The aim of this series of runs is to find the biaxial strain in the (001) plane at which the density of SrSc2HfO6 (Imm2) reaches 5.91 g/cm³, within 0.01 g/cm³. Each run is a PBEsol calculation in the unnamed code. The settings available for runs are -1.5, -0.75, 0, +0.75 and +1.5 %, and each run uses exactly one of them.

A first calculation at 0 % returns 6.01 g/cm³. The value so far was too high, and since stretching a crystal usually lowers its density, the search moved to +0.75 %, which gave 5.95 g/cm³.

From a straight line through the previous two points, the target should lie at about +1.25 %. The run at +1.5 %, the closest setting available, returns 5.89 g/cm³. No available setting gives a result within the tolerance of the target. The two neighbouring settings +0.75 % and +1.5 % bracket 5.91 g/cm³, and the closer of them, +1.5 %, gives 5.89 g/cm³. A straight line between their results would reach the target at about +1.25 %.